This search looks for the strain along [001] under uniaxial stress at which the minimum direct gap of GaInAu2O4 (C2/m) equals 0.644 eV, with a tolerance of 0.007 eV. The calculations are done with LAK in VASP 6.6.1. Prior to the calculations, each structure was relaxed using r2SCAN. Only the settings -3, -2, -1 and 0 % can be computed.

A first calculation at 0 % yields 0.665 eV. A value too high at the extreme setting leaves settings on one side only. Of these, -2 % comes next. Its result is 0.589 eV. By a linear estimate from the two most recent runs, the target lies at about -0.6 %. At -1 %, the nearest available setting, the result is 0.629 eV. The results for -1 % and 0 %, two neighbouring settings, enclose the target of 0.644 eV, yet neither is within the tolerance. No setting is found. The best available is -1 %, with 0.629 eV. Linear interpolation between the two suggests about -0.6 %.